Which of 13 crystals of three elements has an effective hole mass of 2.9 mₑ, to within 0.1 mₑ? Calculations with PBEsol in CP2K, one candidate at a time, answer this. For the structures, we used geometries relaxed with LDA.

Earlier calculations give the following minimum direct gaps for the candidates.

| candidate | structure | minimum direct gap (eV) |
|---|---|---|
| Sr2CaF6 | P-3m1 | 7.200 |
| Ba3Sn2As4 | P2_1/c | 0.647 |
| Ta3SbO10 | Pmm2 | 1.981 |
| Ta3NbO10 | Pm | 2.689 |
| ScNbO4 | P-4m2 | 2.174 |
| Al3Sb2As | Imm2 | 1.012 |
| Si2GeN4 | Pm | 4.067 |
| AlGaO3 | C2/m | 3.307 |
| Ge5Te4S | Cm | 0.344 |
| MgZnSe2 | P6_3mc | 1.560 |
| ScAlO3 | C2/m | 4.027 |
| ZrGeO4 | Pmmn | 1.352 |
| MgZn2S3 | Cc | 2.457 |

Previous results for crystals of three elements point to a trend: a larger minimum direct gap mostly comes with a larger effective hole mass. The search follows this trend. A first calculation, for Ge5Te4S, yields an effective hole mass of 0.1 mₑ. The value falls short of the target, which points to a larger minimum direct gap. The next candidate is Si2GeN4, with 4.067 eV, giving 1.1 mₑ. Since the value is too low, a crystal with a larger minimum direct gap comes next. That is Sr2CaF6, at 7.200 eV, and it yields 3.0 mₑ. That matches the target of 2.9 mₑ, and the search stops after three runs.